For ZrHfNi6 (P-6m2), the aim is to find the strain along [11-20] under uniaxial stress at which the density becomes 9.850 g/cm³, within 0.006 g/cm³. This was done with PBE, using VASP. I should say that runs are possible at 0, +1, +2 and +3 % and at nothing in between.

At 0 %, the first calculation gave 9.888 g/cm³.

The value so far is too high. Since stretching a crystal usually lowers its density, the next setting belongs on the side that corrects this, so I tried +1 %, which gives 9.847 g/cm³. That meets the target within the tolerance, so there was no need to go further. In all, the search used two runs.